**Control of the maximum zone-centre phonon frequency without LO shift of InAs (wurtzite) by biaxial strain in the (0001) plane**

At which biaxial strain in the (0001) plane does the maximum zone-centre phonon frequency without LO shift of InAs (wurtzite) reach 204.5 cm⁻¹, within 1.0 cm⁻¹? We answer this with revPBE calculations in GPAW. Calculations are available only at -4.5, -3, -1.5 and 0 %.

The run at -3 % returns 211.6 cm⁻¹. Too high, but the trend is not yet known. A second run at -4.5 % yields 216.9 cm⁻¹. Linear estimation puts the target at about -1.0 %. The nearest setting available is -1.5 %, giving 205.2 cm⁻¹. This satisfies the tolerance, and the search is complete after three runs.